The share of Mg replaced by Zn at which Mg3Al2N4 (C2/c) reaches a target volume per atom

At which share of Mg replaced by Zn does the volume per atom of Mg3Al2N4 (C2/c) come to 13.93 Å³, within 0.20 Å³? We determine this with r2SCAN in VASP. Calculations are possible at 0, 16.7, 50, 83.3 and 100 % and at no intermediate or further settings.

At 50 %, the first run yields 11.15 Å³. This lies below the target, and a single run does not show which way to go, so we make a second run at 83.3 %, which gives 12.59 Å³. The result approaches the target but does not reach it. A run further on, at 100 %, gives 13.82 Å³. At 100 % we reach 13.82 Å³, close enough to 13.93 Å³, so the search stops after three runs.